**Which of the crystals of space group P-62m has the wanted Debye temperature**

The task is to find, among 10 crystals of space group P-62m, one with a Debye temperature of 269.24 K, within 7.00 K. Candidates are calculated one by one with PET-OMat-S in UPET. Already known for all candidates is the mean atomic mass, listed here:

| candidate | mean atomic mass (u) |
|---|---|
| TiCrB | 37 |
| Ta5NbN6 | 90 |
| Zr3Co3SiGe2 | 69 |
| Zr6TeSe5 | 89 |
| CoMoGe | 76 |
| Ti3Ir3Si2Ge | 94 |
| Hf3Co3SiGe2 | 98 |
| Ti3Co3SiGe2 | 55 |
| Ti3Pd3Si2Ge | 66 |
| PdIrSi | 109 |

Earlier results for crystals of space group P-62m show that a higher mean atomic mass mostly goes with a lower Debye temperature. This guides the choice among these candidates.

The search begins with Hf3Co3SiGe2. The result is 367.20 K.

Too high. Next comes PdIrSi, whose mean atomic mass is higher at 109 u. Its result is 273.75 K.

Its result lies within the tolerance of the target value, 269.24 K. This crystal is the one sought.